# A crystal with the wanted lattice parameter a among crystals of space group I4_1md

Question: which of 9 crystals of space group I4_1md has a lattice parameter a of 6.2856 Å, within 0.0200 Å? The lattice parameter a is calculated for one candidate at a time, with rigid-ion Morse in LAMMPS 22 Jul 2025. Candidates with their known mean atomic mass:

```
candidate  mean atomic mass (u)
SiGeO4                     27.5
TiSiO4                     23.3
ZrTiO4                     33.8
ZrSiO4                     30.6
GeSnO4                     42.6
TiGeO4                     30.7
SnSiO4                     35.1
ZrSnO4                     45.7
TiSnO4                     38.4
```

Guide for the choice: in earlier results for crystals of space group I4_1md, mean atomic mass and lattice parameter a mostly rise together.

Starting with SnSiO4, the lattice parameter a comes out at 6.4289 Å.

The result is above target. Next comes ZrSiO4, whose mean atomic mass is lower at 30.6 u, and it gives 6.5370 Å.

The result for ZrSiO4 moved away from the target, against the rule of thumb. So the mean atomic mass is not all that counts. To bring the value down, TiSiO4 is chosen (mean atomic mass 23.3 u, lower). Result: 6.2746 Å.

It meets the target of 6.2856 Å. This is the crystal sought.